Finding a crystal with a wanted density among crystals of space group I-4m2

Among 11 crystals of space group I-4m2, I looked for one with a density of 3.7 g/cm³, within 0.2 g/cm³, calculating the density with PET-MAD-S 1.6 in UPET for one candidate at a time. Below is the mean atomic mass of every candidate, which did not need to be calculated:

| candidate | mean atomic mass (u) |
|---|---|
| Al4GaP5 | 33.25 |
| TiSiN | 29.99 |
| TiBN2Cl | 24.43 |
| YSc2GaN4 | 38.07 |
| MgZn2O3 | 33.84 |
| HfCoNiSi2 | 70.46 |
| ZrHfNb2N4 | 63.94 |
| Hg5TeS4 | 125.88 |
| TlAgTe2 | 141.86 |
| Mg5TeSe4 | 56.50 |
| GeBi2Te4 | 143.00 |

In earlier results for crystals of space group I-4m2, the mean atomic masses and densities mostly rise together, a higher mean atomic mass going with a higher density. I used this when choosing among the candidates.

1. The first candidate was MgZn2O3, for which the density came out as 4.8 g/cm³.
2. This value is too high. A lower mean atomic mass was called for, so I chose TiBN2Cl, at 24.43 u, which gave 3.3 g/cm³.
3. A linear estimate from the last two results gives a mean atomic mass of about 26.94 u. The closest remaining candidate is TiSiN, with 29.99 u, which gave 4.4 g/cm³.

I regret that the search ended without finding a crystal that meets the requirement. By the rule that guided it and by the results obtained, the mean atomic mass of the wanted crystal should fall between 24.43 u and 29.99 u. No untried candidate lies in that interval. Of all the crystals computed, TiBN2Cl came closest, with 3.3 g/cm³.